We search 10 crystals that contain oxygen for a shear modulus of 16.12 GPa within 2.00 GPa, running PET-OMat-S+D3(BJ) in UPET on one candidate after another. Earlier calculations supply the volume per atom for every candidate. The table collects these values.

| candidate | structure | volume per atom (Å³) |
|---|---|---|
| Li2ZrSeO6 | R3 | 10.0 |
| Sc2O3 | P-3m1 | 11.0 |
| Ti2TaVO8 | Cm | 12.6 |
| TiO2 | Fd-3m | 24.6 |
| TaV3O10 | P1 | 10.9 |
| WSnO5 | C2 | 12.1 |
| TaNb2BiO10 | P-4 | 14.2 |
| MgO | zinc blende | 12.0 |
| SrBiClO2 | Cmcm | 20.0 |
| Y2VInO7 | Cm | 15.7 |

The choice draws on earlier results for crystals that contain oxygen: where the volume per atom is larger, the shear modulus is mostly lower. Starting with Y2VInO7, we obtain 26.90 GPa. To bring the value down, we pick a crystal with a larger volume per atom, SrBiClO2 at 20.0 Å³. It gives 20.62 GPa. The straight line through the two latest results hits the target near a volume per atom of 23.1 Å³. TiO2, at 24.6 Å³, is the nearest remaining choice and returns 16.60 GPa. That value meets the target, which identifies this crystal and ends the search.